### Screening of crystals of space group Pmc2_1 for a specified band gap

We require a crystal, from 11 crystals of space group Pmc2_1, whose band gap is 1.332 eV (tolerance 0.070 eV). Each candidate is calculated in turn with VASP at the r2SCAN+rVV10 level. Before these calculations, all structures had been relaxed using rev-vdW-DF2. The mean atomic mass of each candidate is already known and is listed below.

```
candidate,mean atomic mass (u)
WCl2O2,57.35
WMoO6,46.97
WSnO5,54.65
Pb2TeSe,155.24
Sn2TeSe,111.00
WMoTe3S,115.77
SrGeS2,56.09
Sn2AsI,109.81
ZrWO5,50.72
Sn2PI,98.82
GePbS2,85.99
```

In crystals of space group Pmc2_1, earlier calculations show the band gap tending to be smaller when the mean atomic mass is higher. Candidates are chosen with this in mind. The first calculation, for WMoO6, yields 1.634 eV. Being too high, this points towards a higher mean atomic mass. The candidate WCl2O2, with a mean atomic mass of 57.35 u, gives 2.094 eV. The result for WCl2O2 does not follow the trend with mean atomic mass, so the mean atomic mass is clearly not all that counts. Since the value is too high, the search moves to a higher mean atomic mass and takes GePbS2 (85.99 u), which yields 1.351 eV. That identifies the crystal sought. The search is complete after three runs.